This search covers 13 crystals that contain niobium, and the aim is a longitudinal speed of sound of 7.0 km/s within 0.1 km/s. Candidates are calculated one by one with MACE-MPA-0 in MACE 0.3.16.

Already known for all candidates, the mean atomic mass is listed below.

| candidate | mean atomic mass (u) |
|---|---|
| BaSr2Nb3O9 (P-3m1) | 49.0 |
| Nb5Co11 (P4mm) | 69.5 |
| Ta2NbPN2 (Pm) | 85.6 |
| Ti2NbAl9 (C2/m) | 36.0 |
| NbNiSi (half-Heusler) | 59.9 |
| Nb5Se3S (Cm) | 81.5 |
| NbO2 (Pa-3) | 41.6 |
| NbSi6C7 (R3m) | 24.7 |
| ZrNb2WN4 (P3m1) | 64.6 |
| YNbZn2O6 (Cc) | 40.9 |
| NbCrMo2N4 (P-6m2) | 49.1 |
| ZrNbSi2 (Pm) | 60.1 |
| TaNbCoRu5 (Immm) | 104.8 |

Earlier results for crystals that contain niobium show that those with a higher mean atomic mass mostly have a lower longitudinal speed of sound, and this guides the choice.

A first calculation, for TaNbCoRu5, yields a longitudinal speed of sound of 5.8 km/s.

With the result too low, Nb5Se3S is chosen for its lower mean atomic mass of 81.5 u. It yields 5.1 km/s.

Against the rule of thumb, Nb5Se3S takes the result further from the target. The mean atomic mass alone does not decide, and the search goes on. Since the result is below the target, the next candidate has a lower mean atomic mass. The choice is NbCrMo2N4 (49.1 u), which gives 8.7 km/s.

Linear estimation from the last two results suggests a mean atomic mass of about 64.4 u. With 64.6 u, ZrNb2WN4 is the nearest candidate left. It yields 6.9 km/s.

With 6.9 km/s, ZrNb2WN4 meets the target of 7.0 km/s, after four runs.